Which of the crystals of space group P-6m2 has the wanted density

To find a crystal with a density of 6.77 g/cm³, within 0.20 g/cm³, among 10 crystals of space group P-6m2, we calculate the density of the candidates one by one, with PBEsol in Quantum ESPRESSO 7.5.

For every candidate we already have the mean atomic mass, and the table gives it.

```json
[
  {"candidate": "Zr3HfN4", "mean atomic mass (u)": 63.52},
  {"candidate": "HfNbAlC", "mean atomic mass (u)": 77.60},
  {"candidate": "Na2AlBC2", "mean atomic mass (u)": 17.97},
  {"candidate": "Ru3Ge2", "mean atomic mass (u)": 89.69},
  {"candidate": "Li2NbCuO4", "mean atomic mass (u)": 29.29},
  {"candidate": "Y2GaInO6", "mean atomic mass (u)": 45.83},
  {"candidate": "Ba2Li2CS", "mean atomic mass (u)": 55.44},
  {"candidate": "Co2PBr", "mean atomic mass (u)": 57.19},
  {"candidate": "TiTaCo6", "mean atomic mass (u)": 72.80},
  {"candidate": "In2CdGeO6", "mean atomic mass (u)": 51.07}
]
```

Among crystals of space group P-6m2, a higher mean atomic mass has mostly gone with a higher density in earlier results. We use this to decide which candidate to try. For Na2AlBC2, the first candidate, the density is 2.39 g/cm³. The value falls short, so we go to Ba2Li2CS, whose mean atomic mass of 55.44 u is higher. We obtain 4.34 g/cm³. That is too low, so we turn to a crystal with a higher mean atomic mass: TiTaCo6, whose mean atomic mass is 72.80 u. It gives 10.73 g/cm³. The straight line through the two most recent results meets the target at a mean atomic mass near 62.04 u. So Zr3HfN4 is next, at 63.52 u, and it gives 9.03 g/cm³. The result exceeds the target. Next comes Co2PBr, with a lower mean atomic mass of 57.19 u, and it gives 6.91 g/cm³. This is the crystal we were looking for, and the search ends here.